Which of the crystals that contain magnesium has the wanted minimum direct gap?

The goal here is to find, among 9 crystals that contain magnesium, a crystal with a minimum direct gap of 2.56 eV, within 0.08 eV. Each candidate is calculated separately with PBEsol in VASP 6.6.1.

Earlier calculations give the mean nearest-neighbour distance for every candidate, as shown in the following table.

```
candidate   structure  mean nearest-neighbour distance (Å)
Mg2GeSe2O2         Cm                                 2.00
MgHg2PbS4        P3m1                                 2.54
MgSnO3            R3c                                 2.04
Rb2MgC2O6        R-3m                                 1.65
MgZn5S6            R3                                 2.33
MgCdSn2O4          Pm                                 2.08
MgAg2SiSe4        I-4                                 2.41
KLaMgH6          P3m1                                 2.06
MgCd5SeS5        P3m1                                 2.52
```

In earlier results for crystals that contain magnesium, the mean nearest-neighbour distance and the minimum direct gap mostly move in opposite directions, so a larger mean nearest-neighbour distance points to a smaller minimum direct gap. This guides the choice. We begin with MgZn5S6. Its minimum direct gap comes out as 2.28 eV. Too low. The next choice is MgCdSn2O4, with a smaller mean nearest-neighbour distance of 2.08 Å, and it yields 1.04 eV. Here the rule of thumb fails: the result for MgCdSn2O4 lies further from the target. Other things besides the mean nearest-neighbour distance matter, and we go on. Since the result is below the target, we look for a smaller mean nearest-neighbour distance. Rb2MgC2O6, at 1.65 Å, gives 4.15 eV. The value lies above the target. We therefore choose a crystal with a larger mean nearest-neighbour distance, namely MgSnO3 (2.04 Å), which gives 2.52 eV. With a result this close to 2.56 eV, this crystal is the answer, found after four runs.